### Searching films with (110) faces for a wanted value of surface energy

Using PBEsol in GPAW, we calculated the surface energy of one candidate at a time, looking among 14 films with (110) faces for a value of 1.7 J/m² within 0.1 J/m².

The mean nearest-neighbour distance of each candidate was already known from earlier calculations and is listed below.

<table>
<tr><th>candidate</th><th>crystal structure</th><th>film</th><th>mean nearest-neighbour distance (Å)</th></tr>
<tr><td>ScRu(110)</td><td>CsCl type</td><td>6.7 Å</td><td>2.700</td></tr>
<tr><td>SrTe(110)</td><td>rock salt</td><td>7.0 Å</td><td>3.256</td></tr>
<tr><td>MnAl(110)</td><td>P4/mmm</td><td>11.6 Å</td><td>2.565</td></tr>
<tr><td>ZnSnSb2(110)</td><td>I-42d</td><td>6.7 Å</td><td>2.667</td></tr>
<tr><td>ZnCo2Ge(110)</td><td>Heusler</td><td>4.0 Å</td><td>2.443</td></tr>
<tr><td>Rb2IBr(110)</td><td>P4/mmm</td><td>14.2 Å</td><td>3.467</td></tr>
<tr><td>Na3Bi(110)</td><td>Fm-3m</td><td>10.7 Å</td><td>3.184</td></tr>
<tr><td>BaGe2(110)</td><td>I4_1/amd</td><td>10.0 Å</td><td>2.754</td></tr>
<tr><td>FeRh(110)</td><td>CsCl type</td><td>6.3 Å</td><td>2.539</td></tr>
<tr><td>In(110)</td><td>bcc</td><td>7.9 Å</td><td>3.209</td></tr>
<tr><td>ScPdSb(110)</td><td>half-Heusler</td><td>8.9 Å</td><td>2.646</td></tr>
<tr><td>InSb(110)</td><td>zinc blende</td><td>11.6 Å</td><td>2.803</td></tr>
<tr><td>Al3Rh(110)</td><td>P4/mmm</td><td>10.1 Å</td><td>2.610</td></tr>
<tr><td>FeCoB(110)</td><td>Fmmm</td><td>3.5 Å</td><td>1.965</td></tr>
</table>

Among films with (110) faces, earlier results showed that the surface energy was mostly lower where the mean nearest-neighbour distance was larger. The search followed this trend. A first run was made for In(110), giving 0.4 J/m². The value lay below the target, so the search moved to a smaller mean nearest-neighbour distance. For ScPdSb(110), with 2.646 Å, the calculation gave 1.4 J/m². Treating the last two results as lying on a straight line suggested a mean nearest-neighbour distance of about 2.477 Å, so ZnCo2Ge(110), with 2.443 Å, was calculated next, yielding 1.7 J/m². This crystal fell within the tolerance, so the search was complete after three runs.